The question here is at which share of Se replaced by S the lattice parameter b of GeSe (single layer) reaches 4.115 Å, within 0.002 Å. We answer it with PET-OMAD-S calculations in UPET. The available settings are limited to 0, 25, 50 and 75 %.

Our first try is at 75 %, which gives 4.086 Å. The value from the first run, made at one end of the range of settings, is too low. The remaining candidates all lie on one side of it. Taking 50 % next, we get 4.109 Å. We are heading in the right direction, just not far enough yet. At 25 % the result is 4.115 Å. The result is close enough to the target, so we are done after three runs.